### Screening crystals of space group R-3m for a desired elastic constant C11

Among 11 crystals of space group R-3m, one with an elastic constant C11 of 250 GPa within 10 GPa is sought. Candidates are calculated one after the other with PET-OMat-S using UPET.

Values of the mean nearest-neighbour distance, obtained in earlier calculations, are available for all candidates and are given below.

| candidate | mean nearest-neighbour distance (Å) |
|---|---|
| CuPTe2 | 2.788 |
| Co3Pd2Si10 | 2.343 |
| YbMnO2 | 2.313 |
| Sc3AlN4 | 2.195 |
| Na4PdPt | 2.954 |
| Ag4Pt | 2.873 |
| Al4NiRu | 2.479 |
| ZrTaC2 | 2.272 |
| ZnSnS2 | 2.680 |
| CoPd6Pt | 2.652 |
| Hf2Ti2CrC5 | 2.190 |

As earlier results for crystals of space group R-3m show, those with a larger mean nearest-neighbour distance mostly have a lower elastic constant C11, and this relationship informs the order in which candidates are examined.

1. The calculation for Hf2Ti2CrC5, taken first, gives 430 GPa.
2. Since the result exceeds the target, the next candidate is chosen with a larger mean nearest-neighbour distance. This is CoPd6Pt, with a mean nearest-neighbour distance of 2.652 Å, and its calculation yields 255 GPa.

The deviation from the target lies within the tolerance. This crystal is accordingly the one sought, found after two runs.